The question is which pressure brings the lattice parameter a of TiRu (CsCl type) to 3.0484 Å, within 0.0010 Å. It is answered by r2SCAN calculations carried out with GPAW. Runs are available at 0, 1.5, 3, 4.5 and 6 GPa and at no intermediate or further settings.

Starting at 0 GPa, the calculated value is 3.0705 Å.

Because pressure usually shortens the lattice parameters, a value that is too high indicates which side to search. The next setting was 1.5 GPa, and the result was 3.0638 Å.

A linear estimate based on the last two runs gives 4.9 GPa. This is rounded to the nearest available setting, 4.5 GPa, which gives 3.0512 Å.

The last step did not go far enough, although the direction was correct. The run at 6 GPa gives 3.0452 Å.

No available setting meets the target. The neighbouring settings 4.5 GPa and 6 GPa give results on either side of 3.0484 Å, both outside the tolerance. 4.5 GPa comes closest with 3.0512 Å, and linear interpolation places the target at about 5.2 GPa.